# Which of the crystals of three elements reaches a given minimum direct gap

The runs below search 13 crystals of three elements for one whose minimum direct gap is 0.898 eV, allowing 0.100 eV either way. Each run covers one candidate and uses vdW-DF-C09 in SIESTA. Before these calculations, all structures were relaxed with a different method, PBEsol.

The following table shows the mean atomic mass of all candidates, known in advance.

```
candidate     structure  mean atomic mass (u)
ZrSi5N8              Pm                 24.55
AlInP2            P-4m2                 50.94
GaIn2N3            Cmcm                 56.90
Mg3ZnO4            R-3m                 25.29
TiNiO3              R3c                 30.91
KFeSe2             C2/c                 63.22
Li6SbAs            R-3m                 29.79
SnSiO4               C2                 35.13
ScAuSn     half-Heusler                120.21
NbInC2           P6_3mc                 57.94
LiIO3              P6_3                 36.37
Zn5Te4S             R3m                 86.94
RbMnSb           P4/nmm                 87.39
```

Within crystals of three elements, previous results show an opposite trend between the two properties: as the mean atomic mass increases, the minimum direct gap mostly decreases. The next candidate is chosen with this in mind.

Mg3ZnO4 is calculated first, with a result of 3.399 eV. The last result is too high, so a crystal with a higher mean atomic mass is next: RbMnSb, whose mean atomic mass is 87.39 u. It gives 0.745 eV. By a linear estimate from the last two results, the target corresponds to a mean atomic mass near 83.81 u. The closest remaining candidate is Zn5Te4S (86.94 u), which yields 0.682 eV. Contrary to the rule of thumb, Zn5Te4S moved the result away from the target. The mean atomic mass alone does not decide the outcome, and the search goes on. To bring the result up, the search picks a crystal with a lower mean atomic mass: KFeSe2 (63.22 u). It gives 0.525 eV. The result for KFeSe2 moved away from the target, against the rule of thumb. So the mean atomic mass is not all that counts, and the search continues. To bring the result up, the search picks a crystal with a lower mean atomic mass: AlInP2 (50.94 u). It gives 1.766 eV. A linear estimate from the last two results places the target near a mean atomic mass of 59.53 u. The closest remaining candidate is NbInC2, at 57.94 u. It gives 0.942 eV. It matches the target of 0.898 eV, so the search ends here.